Tuning the Poisson's ratio of ZrH2 (I4/mmm) by varying the share of Zr replaced by Ti

Search over share of Zr replaced by Ti for ZrH2 (I4/mmm), target Poisson's ratio 0.3968 within 0.0010, using PBEsol in VASP. Choice of setting is restricted to 0, 25, 75 and 100 %.

Beginning at 100 %: 0.4164. With the first run at an end of the range and its value too high, only one direction is left. Running 75 % gives 0.4147.

Not yet there, so further on to 25 %: 0.4020. A straight line through the last two results points to about 5 %. 0 % is the nearest setting and gives 0.3961. This lies within tolerance. No further runs are needed.

The table lists each run in sequence.

```
share replaced (%)  Poisson's ratio
100                          0.4164
75                           0.4147
25                           0.4020
0                            0.3961
```